# A prescribed minimum direct gap for Cd4Te2SeS (Pm) and the pressure required to reach it

The aim is to find the pressure that brings the minimum direct gap of Cd4Te2SeS (Pm) to 1.09 eV, within 0.01 eV. This is done by a sequence of calculations with HSE06@PBE in GPAW 26.7.0. The crystal structures had been relaxed beforehand with PBE. The settings open to calculation are restricted to 0, 0.5, 1, 1.5 and 2 GPa.

The starting point is 0 GPa, for which 1.01 eV is found.
A value that is too low was obtained in the first run, which used the end point of the range of settings. The remaining settings all lie on one side of it, and 0.5 GPa is taken next. It gives 1.04 eV.
A straight line through the last two runs reaches the target at about 1.33 GPa. The nearest available setting is 1.5 GPa, which gives 1.09 eV.
With this result the target of 1.09 eV is reached within the tolerance, and the search is ended.